### Search for a target band gap among crystals of three elements

The search seeks, among 11 crystals of three elements, one with a band gap of 2.22 eV to within 0.20 eV, calculating each candidate in turn with PBE in GPAW. Structural relaxation preceded the calculations and was done with PBEsol.

Each candidate's mean atomic mass, known in advance, is given below.

\begin{tabular}{lrr}
\hline
candidate & structure & mean atomic mass (u) \\
\hline
LuAlO3 & R32 & 50.0 \\
ZrTi2C3 & I4/mmm & 37.2 \\
Ni2AuSn & Ama2 & 108.3 \\
AlIn3N4 & Cm & 53.4 \\
Li2BrCl & P3m1 & 32.3 \\
SiGeS4 & I-4 & 38.2 \\
In2CS & R-3m & 68.4 \\
HfSiO4 & I4\_1md & 45.1 \\
Ta4GeC3 & P-43m & 104.1 \\
Sr2SO & R-3m & 55.8 \\
Sr2IrO4 & I4/mmm & 61.6 \\
\hline
\end{tabular}

Among crystals of three elements, a higher mean atomic mass has mostly gone with a smaller band gap in earlier results. The choice of candidates follows this rule. Starting with Ni2AuSn, the result is 0.00 eV. Since the value is too low, Sr2IrO4 follows, with its lower mean atomic mass of 61.6 u. The result is 0.00 eV. Too low, so the search turns to a lower mean atomic mass, choosing Li2BrCl (32.3 u), which gives 5.22 eV. From the last two results, a linear estimate gives a mean atomic mass of about 49.1 u. The closest candidate left is LuAlO3 (50.0 u), which gives 4.32 eV. The value is too high. Sr2SO is calculated next, because its mean atomic mass of 55.8 u is higher. The result is 2.42 eV. This crystal meets the criterion, and the search concludes after five runs.